On the strain along [110] under uniaxial stress required for a given volume per atom in TaNbC2 (P4/mmm)

At which strain along [110] under uniaxial stress does the volume per atom of TaNbC2 (P4/mmm) reach 11.035 Å³, within 0.008 Å³? This was determined by PBEsol calculations in VASP. Results can be obtained at -0.75, 0, +0.75 and +1.5 %, but not at intermediate or further settings.

The value obtained at 0 %, the starting point, is 10.985 Å³.

So far the value is too low. It is known that stretching a crystal usually gives it more volume. The search therefore continues with +0.75 %, and the result is 11.035 Å³.

This value meets the target within the tolerance, and the search is therefore complete.